Among 11 crystals that contain silicon, which one has an effective electron mass of 0.37 mₑ, within 0.01 mₑ? We calculate the effective electron mass one candidate at a time with r2SCAN in VASP.

To start with, this is the minimum direct gap of each candidate from earlier calculations:

| candidate | minimum direct gap (eV) |
|---|---|
| Si3Ge2SnN8 (C2) | 2.999 |
| ZrSi3O8 (Immm) | 3.770 |
| Mg2Si (antifluorite) | 2.492 |
| Si3Ge3N8 (P-6) | 3.763 |
| SnSiO4 (Pnc2) | 3.367 |
| Si2SnN4 (Imma) | 2.311 |
| Si3N4 (P6_3/m) | 5.198 |
| Na2SiO3 (Cmc2_1) | 4.960 |
| SiGe2SnO8 (P-1) | 2.636 |
| SiSnPb2As4 (I-4) | 0.521 |
| LiSiBS4 (I-4) | 3.461 |

For crystals that contain silicon, earlier results show that the minimum direct gap and the effective electron mass mostly rise together, with a larger minimum direct gap going along with a larger effective electron mass, and that guides the search.

We start with Na2SiO3, and its effective electron mass comes out as 0.48 mₑ. The value lies above the target. A crystal with a smaller minimum direct gap should help, so ZrSi3O8 (3.770 eV) is next, giving 0.96 mₑ. That went the wrong way: ZrSi3O8 takes us further from the target, which shows the minimum direct gap alone doesn't decide it. We keep going. We're above the target, so we pick Si2SnN4, whose minimum direct gap of 2.311 eV is smaller. That gives 0.37 mₑ. This is the one we wanted, and the search ends after three runs.